For CsI (rock salt), we search for the biaxial strain in the (001) plane that brings the in-plane stress to 0.746 GPa, within 0.100 GPa. Each run uses LAK in VASP 6.6.1. Only the settings -3, -1.5, +1.5 and +3 % are available for a run, and the search stays within them.

Starting at +1.5 %, we find 0.442 GPa. So far the value is too low. We know that more stretching needs more tensile stress. This points to +3 % as the next setting, and it yields 0.789 GPa. The result falls within the tolerance, which completes the search.